Which of 11 crystals that contain chlorine has a refractive index at 589 nm with excitons of 1.81, to within 0.01? To answer this, candidates are calculated one after another with HSE06+BSE, using VASP. All calculations start from structures that had previously been relaxed with r2SCAN. The table below gives the known mean atomic mass for every candidate.

| candidate | mean atomic mass (u) |
|---|---|
| Ca4ClF7 (Pm) | 27.4 |
| Na2BrCl (P4/mmm) | 40.3 |
| CaCl2 (fluorite) | 37.0 |
| CaCl2 (Pnnm) | 37.0 |
| Ca4Cl5F3 (Pm) | 32.9 |
| CaCl2 (Pbcn) | 37.0 |
| Na2BrCl (P4/nmm) | 40.3 |
| NaCl (rock salt) | 29.2 |
| CaCl2 (Pnma) | 37.0 |
| Ca2Cl3F (Pmn2_1) | 34.3 |
| CaCl2 (rutile) | 37.0 |

The choice among the candidates draws on earlier results for crystals that contain chlorine, in which those with a higher mean atomic mass mostly also have a higher refractive index at 589 nm with excitons.

The first candidate is CaCl2 (Pbcn), whose refractive index at 589 nm with excitons comes out as 1.84. The last result is too high, so a crystal with a lower mean atomic mass was taken next: Ca4Cl5F3, with a mean atomic mass of 32.9 u. It gave 1.81. This crystal is therefore the one sought, and the search is concluded after two runs.